A search of crystals that contain thallium by band gap

The question is which of 10 crystals that contain thallium has a band gap of 1.164 eV, within 0.100 eV. I calculated the band gap for one candidate at a time, with PW91 in GPAW 26.7.0. The geometries come from an earlier relaxation with PBEsol. That is not the method behind the values here. This table lists the known mean atomic mass of every candidate.

| candidate | mean atomic mass (u) |
|---|---|
| GaTlSe2 (I4/mcm) | 108.0 |
| InTlS2 (P6_3/mmc) | 95.8 |
| TlPF6 (R-3m) | 43.7 |
| VTlGeC (R3m) | 85.0 |
| GaTlTeSe (Ima2) | 120.2 |
| Tl2Ge2Br3Cl3 (P-4m2) | 90.0 |
| CaGaTlN2 (Cm) | 68.4 |
| ZrHfInTlO6 (Cm) | 68.5 |
| Zr2InTlO6 (Amm2) | 59.8 |
| Ga2Tl2Te3Se (Fmm2) | 126.2 |

For crystals that contain thallium, earlier results link the two properties in opposite directions. Those with a higher mean atomic mass mostly have a smaller band gap. I picked candidates on that basis.

1. The search began with Tl2Ge2Br3Cl3. That gives 0.315 eV.
2. The value is too low. Next came ZrHfInTlO6, with a lower mean atomic mass of 68.5 u. That gives 2.724 eV.
3. The last two results, on a straight line, reach the target at a mean atomic mass near 82.4 u. Among the candidates left, VTlGeC is nearest with 85.0 u. It comes out at 0.406 eV.

The short answer is that the search found nothing. In total it took three runs. Based on what we computed and on the search rule, the mean atomic mass we need lies between 68.5 u and 85.0 u. I went through the candidates we had not tried yet. None of them has a mean atomic mass in that range. The best we got was 0.406 eV, for VTlGeC.